Using r2SCAN in VASP 6.6.1, we look for the strain along [100] under uniaxial stress at which WMoC (Pnc2) reaches a volume per atom of 12.52 Å³, allowing 0.01 Å³ either way. The available settings are 0, +1, +2 and +3 %, and no others can be run.

At +3 %, the first calculation gives 12.63 Å³. We know that stretching a crystal usually gives it more volume. With the current value too high, that points toward +2 %, which comes out at 12.58 Å³. The last two runs, joined by a straight line, point to about +0.8 %. So we take +1 %, the closest available setting, which gives 12.52 Å³. This is close enough to 12.52 Å³: +1 % gives 12.52 Å³. That makes three runs altogether.